A target ionisation energy of 6.761 eV for ZrS2 (CdI2 type), within 0.007 eV, is approached by varying the number of layers, with each run computed using r2SCAN+D3(BJ) in VASP. Calculations were restricted to 1, 2, 3 and 5 layers.

An initial run at 3 layers yields 6.742 eV. A value below the target is obtained, so a second point is required to establish the trend. At 2 layers, 6.761 eV results. With this value, the target of 6.761 eV is reached within the tolerance after two runs, and the search was stopped.